We search 9 crystals of the Cu3Au type that contain zinc for a bulk modulus of 148.98 GPa, within 4.00 GPa. Each candidate is calculated in turn with PBEsol in VASP 6.6.1. The table below gives the formation energy of every candidate. These values come from earlier calculations.

```
candidate  formation energy (eV/atom)
TaZn3                          −0.081
Zn3Pb                           0.233
ZrZn3                          −0.265
ZnPt3                          −0.318
ZnFe3                           0.041
NbZn3                          −0.174
NaZn3                           0.167
Zn3Sn                           0.129
VZn3                           −0.063
```

Among crystals of the Cu3Au type that contain zinc, earlier results link a higher formation energy to a lower bulk modulus in most cases. This guides the search.

1. We start with ZnFe3. The calculated bulk modulus is 141.89 GPa.
2. This lies below the target. We therefore try VZn3, whose formation energy is lower, at −0.063 eV/atom. Its result is 134.74 GPa.
3. VZn3 does not follow the rule of thumb. Its result is further from the target. Other factors besides the formation energy must matter. We go on. Since the result is too low, TaZn3 comes next. Its formation energy of −0.081 eV/atom is lower. The calculation gives 148.42 GPa.

This is the crystal that was sought.